# Finding the biaxial strain in the (0001) plane at which BiFeO3 (R3c) reaches a target mean nearest-neighbour distance

To find the biaxial strain in the (0001) plane that brings the mean nearest-neighbour distance of BiFeO3 (R3c) to 2.0083 Å (tolerance 0.0006 Å), we ran a series of SCAN+rVV10 calculations in VASP. Within this study, runs can be made at -3, -2, -1 and 0 % and at no other setting.

Starting from 0 %, we obtain 2.0105 Å. At this stage the result was too high. It is known that stretching a crystal usually moves its atoms apart, so -1 % was chosen next, giving 2.0081 Å. Since this result is within the tolerance, no further runs were needed. In total, the search took two runs.